## Finding the biaxial strain in the (001) plane at which AlCo (CsCl type) reaches a chosen density

The aim here is to find the biaxial strain in the (001) plane at which the density of AlCo (CsCl type) reaches 6.135 g/cm³, within 0.007 g/cm³. This is done with calculations using PBE in Quantum ESPRESSO. No settings other than -1, -0.5, 0, +0.5 and +1 % can be used in the calculations.

The value at -1 %, the first setting tried, is 6.216 g/cm³. At this stage the value is too high. Since stretching a crystal usually lowers its density, the search moved to -0.5 %, and the calculation there gave 6.183 g/cm³.

The last two results suggest, using a straight line, that the target lies at about +0.23 %. The run at 0 %, the nearest available setting, gives 6.149 g/cm³. Since the last step was in the right direction but too small, the next run is made at +0.5 %. The value there is 6.115 g/cm³. The target of 6.135 g/cm³ lies between the results for 0 % and +0.5 %, which are neighbouring settings, but neither result is within the tolerance. The closest is 0 %, with 6.149 g/cm³. A straight line between the two results reaches the target at about +0.21 %.